## Search over strain along [11-20] under uniaxial stress for a target mean nearest-neighbour distance in AlBN2 (P3m1)

We look for the strain along [11-20] under uniaxial stress that gives AlBN2 (P3m1) a mean nearest-neighbour distance of 1.643 Å, to within 0.001 Å, using PET-MAD-S 1.6 in UPET. We can run the calculations only at -3, -2, -1 and 0 %.

The run at -1 % gives 1.638 Å.

We know that stretching a crystal usually moves its atoms apart. With the value too low, the next setting is 0 %, and it returns 1.643 Å. This is within the tolerance, so the search stops here.